The task is to find the share of W replaced by Ta at which TiW7 (Cmmm) has a distance to the site's neighbours of 2.7474 Å, allowing a deviation of 0.0020 Å. To do so, we perform calculations with PET-MAD-S 1.6 in UPET. In the present case, a calculation can be run at 0, 3.57, 7.14 and 14.29 % only.

The first run, at 14.29 %, gives 2.7875 Å. Since the first run sat at the edge of the available settings and its value was too high, the remaining settings all lie on one side. Of these, 3.57 % is tried next and gives 2.7609 Å. Since the last step brought us closer without reaching the target, we continue in the same direction to 0 %. The result is 2.7472 Å. With this result the target is met within the tolerance. In total the search required three runs.

The table below lists all the runs described above, in the order in which they were carried out.

```
share replaced (%),mean distance to neighbours (Å)
14.29,2.7875
3.57,2.7609
0,2.7472
```